We want the Fermi velocity of Ca2N (R-3m) to come to 4.50 ×10⁵ m/s, within 0.01 ×10⁵ m/s, by changing the pressure. Calculations with PBEsol in the unnamed code show when it does. Only the settings 0, 1, 2 and 3 GPa are available for runs.

The first run, at 0 GPa, gives 4.59 ×10⁵ m/s.

The first result, taken at an end of the range, was too high. That leaves settings on one side only, so we go on with 2 GPa, which yields 4.42 ×10⁵ m/s.

A straight line through the last two runs reaches the target at about 1.1 GPa. The nearest available setting is 1 GPa, which gives 4.50 ×10⁵ m/s.

The result is within the tolerance, so no more runs are needed. The search took three runs.